### Which shear strain between [001] and [110] gives KTaO3 (cubic perovskite) the mean nearest-neighbour distance I want

Goal: a mean nearest-neighbour distance of 2.156 Å for KTaO3 (cubic perovskite), within 0.001 Å, by adjusting the shear strain between [001] and [110]. Calculations: PBEsol, VASP 6.6.1. Runs are possible at 0, +1.8, +3.6 and +5.4 % and at no other settings.

First run: +3.6 %, result 2.153 Å. The result is too low. I made a second run at 0 % to find the direction, and it gives 2.160 Å. The linear estimate from the last two points is about +2.1 %. I ran the closest available setting, +1.8 %, and got 2.157 Å. That is close enough to 2.156 Å, so I ended the search here.